### Search among crystals that contain zinc for a target band gap

Which of 13 crystals that contain zinc has a band gap of 1.3 eV, within 0.1 eV? We calculate the band gap for one candidate at a time, with HSE06@PBE in GPAW. Relaxation of the structures was done earlier, with PBEsol. Known mean atomic masses of the candidates:

```
candidate          mean atomic mass (u)
Zn4Te2SeS (Cm)                     78.5
MgZnSiGeO6 (R3)                    28.6
ZnSnO2 (Pm)                        54.0
InGaZnO4 (R3m)                     44.8
ZnAgPS4 (I-4)                      47.5
Mg2ZnCdTe4 (Pm)                    92.1
ZnO (P4_2/mnm)                     40.7
MgZnTl2H6 (Fm-3m)                  50.4
MgZnO2 (C2)                        30.4
CdZnS2 (P6_3mc)                    60.5
Zn3HgS4 (P-4m2)                    65.6
Zn3CdSe3S (R3m)                    72.2
Zn4SnO5 (I-4)                      46.0
```

In earlier results for crystals that contain zinc, the band gap is mostly smaller where the mean atomic mass is higher. This is used to pick candidates. We start with CdZnS2. Its band gap comes out as 2.4 eV. The result is above the target, so the next candidate has a higher mean atomic mass. Zn4Te2SeS, at 78.5 u, gives 1.3 eV. That matches the target of 1.3 eV, so this crystal is the one sought. The search ends after two runs.